Finding a crystal with a chosen mean nearest-neighbour distance among crystals that contain lutetium

We want to find, among 12 crystals that contain lutetium, a crystal with a mean nearest-neighbour distance of 2.28 Å, allowing 0.04 Å either way. The mean nearest-neighbour distance is calculated one candidate after another with PET-OMat-S in UPET. Before any calculation, the mean atomic mass of all candidates is known. It is listed below.

```
candidate,structure,mean atomic mass (u)
LuGa3Te4,I422,112
LuVO4,I4_1/amd,48
Lu2PN,P4/mmm,99
LuFeCoO4,R3m,51
LuNiBi,half-Heusler,148
LuOs2Si2,I4/mmm,122
LaLuY2O6,Cm,59
Lu2Sc6CN,Fm-3m,65
LuInCuAu,F-43m,138
LuNi5,P6/mmm,78
LuTe,WC type,151
LuPb2,I4/mmm,196
```

The search is guided by a trend seen in earlier results for crystals that contain lutetium. In these, the ones with a higher mean atomic mass mostly have a larger mean nearest-neighbour distance as well.

We start with LuFeCoO4, for which the calculation gives 2.02 Å.

The value lies below the target, so the next candidate should have a higher mean atomic mass. We take LuNi5, with 78 u, and obtain 2.47 Å.

A straight line through the last two results puts the target at a mean atomic mass of about 67 u. Of the candidates left, Lu2Sc6CN comes nearest with 65 u, and it gives 2.51 Å.

Contrary to our rule of thumb, Lu2Sc6CN takes us further from the target. Clearly the mean atomic mass does not decide everything, and the search goes on. We are above the target and therefore move to a lower mean atomic mass. For LaLuY2O6, at 59 u, we find 2.25 Å.

With this result the search ends, since the crystal matches the target of 2.28 Å.